Search among 10 crystals that contain iodine for an effective hole mass of 0.88 mₑ (tolerance 0.03 mₑ). Each candidate run separately, PBEsol in FLEUR MaX-R8.1. Known values of band gap from previous calculations, per candidate:

| candidate | structure | band gap (eV) |
|---|---|---|
| Ag2ICl | P3m1 | 0.81 |
| SrICl | half-Heusler | 4.10 |
| CsPbI3 | cubic perovskite | 1.19 |
| K4ICl3 | Pm-3m | 4.52 |
| SrLi4Se2I2 | P4/mmm | 2.01 |
| CsGeI2Br | Pmmm | 1.38 |
| Ca2PI | R-3m | 1.48 |
| MgScSe2I | I-4m2 | 1.71 |
| Li4PbSe2I2 | P4/mmm | 0.79 |
| PbIF | P4/nmm | 1.83 |

Previous results for crystals that contain iodine: larger band gap, mostly larger effective hole mass. Used to order the candidates.

First candidate: CsPbI3. Effective hole mass: 0.11 mₑ. To bring the result up, SrICl is calculated next, with a larger band gap of 4.10 eV. It gives 0.86 mₑ. Accepted as the crystal looked for. Total: two runs.